**Screening crystals that contain sulfur by mean nearest-neighbour distance**

Which of 9 crystals that contain sulfur has a mean nearest-neighbour distance of 2.54 Å, within 0.01 Å? We calculate the mean nearest-neighbour distance for one candidate at a time, with PET-OMat-S in UPET. The mean atomic mass of every candidate is already known:

```
candidate    structure  mean atomic mass (u)
Li6HS2Cl            C2                 14.22
Lu2MgS4         spinel                 71.78
Mg3Zn2Cd3S8       C2/m                 49.84
Cd2SeS            C2/m                 83.96
LiCuS         P4_2/mmc                 34.18
AlInS3        P6_3/mmc                 47.60
Li2S          P6_3/mmc                 15.31
Zn4Se3S           P3m1                 66.31
TaTeS            F-43m                113.54
```

We can use a trend from earlier results: in crystals that contain sulfur, a higher mean atomic mass usually comes with a larger mean nearest-neighbour distance.

The calculation for Li6HS2Cl, the first candidate, gives 2.12 Å. That is too low, so the next crystal should have a higher mean atomic mass: Cd2SeS, with 83.96 u. It gives 2.73 Å. From the last two results, a linear estimate gives a mean atomic mass of about 62.24 u. We take Zn4Se3S, the nearest remaining crystal at 66.31 u, and get 2.44 Å. A straight line through the last two results puts the target at a mean atomic mass of about 72.40 u. Of the crystals left, Lu2MgS4 (71.78 u) comes nearest, and it gives 2.55 Å. That meets the target: Lu2MgS4 gives 2.55 Å. The search took four runs.